Search for the biaxial strain in its plane at which WMo2S6 (single layer) reaches a given minimum direct gap

For WMo2S6 (single layer), the biaxial strain in its plane is varied until the minimum direct gap comes to 0.9 eV within 0.1 eV. Runs use FLEUR with PBE. The available settings are 0, +1.2, +2.4 and +3.6 %. Runs at other settings are not possible.

A first run at 0 % yields 1.6 eV. The first run was made at an end of the range, and its value exceeds the target. This leaves settings on one side only, and +1.2 %, run next, gives 1.4 eV.

From a straight line through the last two results, the target lies near +4.2 %. At +3.6 %, the closest available setting, the result is 0.9 eV. With this result inside the tolerance, the search for 0.9 eV is complete.